# Searching crystals of space group Immm for a wanted density

This search covers 11 crystals of space group Immm. The goal is a density of 9.31 g/cm³, within 0.20 g/cm³. Candidates are calculated one at a time with r2SCAN in the unnamed plane-wave code.

The table below lists the candidates with their known mean atomic mass.

| candidate | mean atomic mass (u) |
|---|---|
| Rh2Ru | 102.30 |
| Li2NiO2 | 20.91 |
| NbPS | 51.98 |
| Hf2AlSi2 | 88.03 |
| Sc2AlSi2 | 34.61 |
| HfPb3O8 | 77.34 |
| TiGe3O8 | 32.81 |
| CaMg3C8 | 17.42 |
| Li2PdO2 | 30.46 |
| Ca2CuO3 | 31.95 |
| Li2PtO2 | 48.19 |

Earlier results for crystals of space group Immm show a trend. Those with a higher mean atomic mass mostly have a higher density. We use this to choose the next candidate.

First comes Ca2CuO3. The calculated density is 4.28 g/cm³.

We are below the target. Next is HfPb3O8, with a higher mean atomic mass of 77.34 u. Its result is 9.39 g/cm³.

The search ends with HfPb3O8. Its value of 9.39 g/cm³ meets the target of 9.31 g/cm³. It took two runs.